A search over crystals that contain silicon for a target mean nearest-neighbour distance

Take 10 crystals that contain silicon. We look for a mean nearest-neighbour distance of 1.69 Å, with a tolerance of 0.03 Å. We calculate one crystal after another with r2SCAN+rVV10 in the unnamed plane-wave code. The mean atomic mass is available for all candidates. Here are the values:

```
candidate      structure  mean atomic mass (u)
SiSnTe            P4/nmm                  91.5
LiCoIrSi            P3m1                  71.5
TiSi3Sn2O12           P2                  31.2
Ni2PdRuSi2Ge2         Pm                  65.8
ZrCoSi2Ge2            C2                  58.6
MgSiN2             P-6m2                  20.1
Ni2Pd4Si3           Amm2                  69.7
ZrNi6Si4           P-6m2                  50.5
SiGe4Sn2Pb            Pm                  95.4
SiGe3Sn4O16         Imm2                  40.7
```

Among crystals that contain silicon, earlier results link the two properties. A higher mean atomic mass mostly comes with a larger mean nearest-neighbour distance. That guides the next choice.

1. We calculate LiCoIrSi first and get 2.35 Å.
2. Too high. We move to TiSi3Sn2O12, whose mean atomic mass is lower at 31.2 u. That gives 1.68 Å.

That result falls inside the tolerance. The search ends here with this crystal, after two runs.